The task: find, among 11 films that contain zinc, a crystal whose ionisation energy equals 6.61 eV to within 0.08 eV. r2SCAN calculations in the unnamed plane-wave code handle one candidate at a time.

Earlier calculations supply the band gap for all candidates. We list them in the table below.

| candidate | crystal structure | film | band gap (eV) |
|---|---|---|---|
| Zn5TeSe2S2(100) | Imm2 | 8.0 Å | 1.99 |
| Mg2Zn3CdO6(10-10) | P31m | 5.0 Å | 2.28 |
| ZnCdSe2(11-20) | P3m1 | 6.2 Å | 2.36 |
| ZnBe3Te2S2(11-20) | R3m | 5.8 Å | 1.98 |
| TiZnO3(0001) | R-3 | 9.2 Å | 3.61 |
| ZnSnSbAs(11-20) | R3m | 4.3 Å | 0.86 |
| MnZn4Se5(11-20) | R3m | 4.1 Å | 2.04 |
| Sr2ZnAsP(110) | Cmc2_1 | 4.1 Å | 1.37 |
| ZnS(10-10) | P6_3mc | 7.8 Å | 1.42 |
| Zn2BeSe2S(11-20) | P3m1 | 5.7 Å | 2.56 |
| Sr2ZnBiP(010) | P2_1/m | 4.5 Å | 1.40 |

Earlier results for films that contain zinc show that those with a larger band gap mostly have a higher ionisation energy. We use this to guide the choice.

1. The search begins with Sr2ZnAsP(110) and obtains 3.18 eV.
2. Since the value is too low, we choose Zn2BeSe2S(11-20), with a larger band gap of 2.56 eV, and obtain 6.17 eV.
3. We need a larger band gap and take TiZnO3(0001), with 3.61 eV. It returns 6.63 eV.

The result satisfies the target 6.61 eV, so the search ends here. It takes three runs.